This section determines the pressure at which BaSrO2 (P4/mmm) has a volume per atom of 17.9 Å³, to within 0.1 Å³, using PBEsol calculations in Quantum ESPRESSO. I could run the calculations only at the following settings: 0, 3, 6 and 12 GPa.

The first run, at 0 GPa, gave 19.0 Å³. The last result was too high, and because pressure lowers the volume per atom, the following run used 3 GPa. It returned 18.4 Å³. From a straight line through the previous two runs, I estimated about 5.5 GPa. The nearest setting available was 6 GPa, where the value came out as 17.9 Å³. With this value inside the tolerance, I ended the search, having made three runs.